### Si5GeN8 (Pm) and biaxial strain in the (010) plane: a step-by-step search for a wanted minimum direct gap

This search asks which biaxial strain in the (010) plane gives Si5GeN8 (Pm) a minimum direct gap of 4.159 eV, with a tolerance of 0.005 eV. The answer comes from a series of calculations with PBEsol in VASP. Only -0.5, 0, +0.5 and +1 % are available as settings for the runs, and any answer must be chosen from among them.

A first run at 0 % gives us 4.148 eV. This is too low, but from a single run we cannot yet tell which way to go, so we make a second run at +1 %. It gives 3.985 eV. That change moved the value away from the target. We therefore turn around and try -0.5 %, which gives 4.161 eV. The result lies within the tolerance, which means the search is finished. Reaching 4.159 eV took three runs. Interpolating between the calculated points, we estimate that the value would be exactly 4.159 eV at roughly -0.423 %.